Question: what share of Se replaced by Te gives SnSeS (single layer) a lattice parameter a of 3.7211 Å, within 0.0050 Å? Runs at several settings with PBEsol in GPAW answer it. The available settings are 0, 25, 50, 75 and 100 %. Runs at other values are not possible.

Run 1 is at 50 %. It gives 3.7572 Å.
The result lies above the target. To find the direction, a second point is calculated at 0 %. It gives 3.7201 Å.
The result falls within the tolerance. No further runs are needed.